Calculations with r2SCAN+D3(BJ)-ATM in the unnamed plane-wave code are used to find a pressure for KSi2BO6 (P2_12_12_1). At that setting, the minimum direct gap should equal 6.44 eV within 0.02 eV. Runs are possible at 0, 1.5, 3 and 4.5 GPa, and at no other setting.

The first run, at 3 GPa, gives 6.57 eV. The value is above the target. The direction to move is not yet known, so we try 4.5 GPa. The result is 6.69 eV. Drawing a straight line through the last two points, we expect the target near 1.4 GPa. The run at 1.5 GPa, the nearest setting, gives 6.44 eV. The result is close enough to 6.44 eV. The search is complete after three runs.